We have 9 crystals of four elements and want one with a band gap of 0.438 eV, give or take 0.100 eV. Each candidate gets its own mBJ calculation in VASP. We take the structures as relaxed with PBEsol and do not relax them again.

The search can draw on the mean atomic mass, known for all candidates and listed below.

```
candidate    structure  mean atomic mass (u)
Sc5AlGaN7           Cm                  30.0
NbInSi2O8        I-4m2                  32.7
GaInCu2O4        P-3m1                  47.0
ScAlInN3          C2/m                  38.1
ZrSi3Sn2O12         P1                  33.6
Ga3B3As2N4          Cm                  37.3
Sn2Pb2Te3Se       C2/m                 139.2
KLaTi2O6         Fm-3m                  37.0
Zn5TeSe3S         Imm2                  72.3
```

The search draws on a trend in earlier results for crystals of four elements. Those with a higher mean atomic mass mostly show a smaller band gap.

For Sc5AlGaN7, the first candidate, the calculation returns 1.400 eV. Too high. We turn to GaInCu2O4, whose mean atomic mass is higher at 47.0 u, and obtain 0.828 eV. That is too high, so we pick a crystal with a higher mean atomic mass: Zn5TeSe3S, with 72.3 u. It gives 2.416 eV. Here the rule of thumb fails: Zn5TeSe3S lands further from the target, and the mean atomic mass proves only a rough guide. The search continues. To bring the value down, we try Sn2Pb2Te3Se, with a mean atomic mass of 139.2 u, which is higher. It returns 0.449 eV. This is the crystal the search is after, found after four runs.